For TiTaVSi6 (P2) we ask which biaxial strain in the (100) plane gives a density of 5.945 g/cm³ within 0.020 g/cm³. The answer comes from a series of r2SCAN calculations carried out in VASP. Keep in mind that runs are possible only at -1, 0, +1 and +2 %.

We start at 0 % and obtain 6.050 g/cm³. The current value is too high, and since stretching a crystal usually lowers its density, we choose +1 % for the next run. It yields 5.949 g/cm³. That is within the tolerance, and the search ends here.